Given 11 crystals that contain silver, we look for one whose maximum zone-centre phonon frequency without LO shift equals 187.71 cm⁻¹ within 20.00 cm⁻¹, calculating candidates one by one with SevenNet-l3i5 in SevenNet 0.13.0.

Known values of the mean atomic mass for the candidates are as follows.

```
candidate   structure  mean atomic mass (u)
Zn2AgAuPd2      P-6m2                108.07
GaFe2Ag4Si       R-3m                 80.12
CoCu4Ag            Pm                 70.16
Al4CoAg          R-3m                 45.79
Hf2Ag          I4/mmm                154.95
Ta2AgHO6           R3                 56.68
GaAgO2           Cmmm                 52.40
ZnAg2SiS4      Pmn2_1                 54.68
Li2Zn2AgAu      P-6m2                 74.91
BaLaAgTeO6      F-43m                 60.77
Al3CuAg          P3m1                 50.47
```

In earlier results for crystals that contain silver, crystals with a higher mean atomic mass mostly have a lower maximum zone-centre phonon frequency without LO shift. This rule, which applies to crystals that contain silver, directs the search. We begin with CoCu4Ag and obtain 265.09 cm⁻¹. The result exceeds the target. We therefore choose GaFe2Ag4Si, whose mean atomic mass is higher (80.12 u), and obtain 184.42 cm⁻¹. The result meets the target of 187.71 cm⁻¹, so this is the crystal that was looked for.